Among 9 crystals that contain germanium, one with a band gap of 5.32 eV, within 0.20 eV, was sought. Each candidate was calculated in turn with HSE06@PBE in GPAW 26.7.0. The crystal structures had been relaxed with r2SCAN before these calculations.

Known values of mean atomic mass for the candidates are listed below.

| candidate | mean atomic mass (u) |
|---|---|
| Si3Ge2PbN8 (Pm) | 39.2 |
| ZnGeO2 (Cmmm) | 42.5 |
| K3AuGe4 (Pmmn) | 75.6 |
| Ge3SnTe4 (Cm) | 105.9 |
| CsKGe2Br6 (Pm) | 79.7 |
| SiGe7 (Cm) | 67.1 |
| CsGeF3 (R3c) | 52.5 |
| Si3Ge3N8 (Pm) | 29.6 |
| Mg2GeO4 (P-3m1) | 26.5 |

Among crystals that contain germanium, a higher mean atomic mass mostly went with a smaller band gap in earlier results, and the search made use of this.

K3AuGe4 was taken as the first candidate. Its band gap was 1.19 eV. The result was below the target, and the next candidate was chosen with a lower mean atomic mass. This was Mg2GeO4 (26.5 u), which gave 5.41 eV. The search ended here, since this crystal was the one being looked for.